This search looks for the pressure that brings the lattice parameter a of BaZrAl2O6 (P4/mmm) to 3.662 Å, to within 0.005 Å, using optB88-vdW calculations in VASP 6.6.1. Calculations can be performed at 0, 5, 10 and 20 GPa only.

A first calculation at 0 GPa gives 3.763 Å. It is known that pressure usually shortens the lattice parameters. As the value so far is too high, 10 GPa is the appropriate next setting. It yields 3.708 Å. From the last two runs, a linear estimate places the target at about 18.4 GPa. At 20 GPa, the nearest setting available, the result is 3.661 Å. This value is close enough to the target, and the search stops here.